# Finding the biaxial strain in the (0001) plane that gives SiC (P-6m2) its target minimum direct gap

At which biaxial strain in the (0001) plane does the minimum direct gap of SiC (P-6m2) hit 2.10 eV, within 0.02 eV? We find out by running r2SCAN+rVV10 calculations in VASP. The choice is restricted to the settings we can actually run, which are 0, +1.2, +2.4 and +3.6 %.

Starting point: 0 %, which gives 2.24 eV. Run one was already at the end of the range, and the value was too high. That leaves one direction to go, so the next run used +1.2 %. Result: 2.11 eV. The search ends here, since this is within the tolerance. Total: two runs.